The aim was to find the share of Au replaced by Rh at which the mean nearest-neighbour distance of Au (fcc) reached 2.91 Å, within 0.01 Å. Calculations with r2SCAN in VASP were used. Runs were possible only at 0, 25, 50, 75 and 100 %.

At 50 %, the first run gave 2.80 Å. Too low, but one point did not fix the direction. A second run at 25 % gave 2.86 Å.

A linear estimate from the last two runs put the target near 4 %. The run at 0 %, the closest setting available, gave 2.92 Å. As this lay within the tolerance, the search stopped here, having used three runs.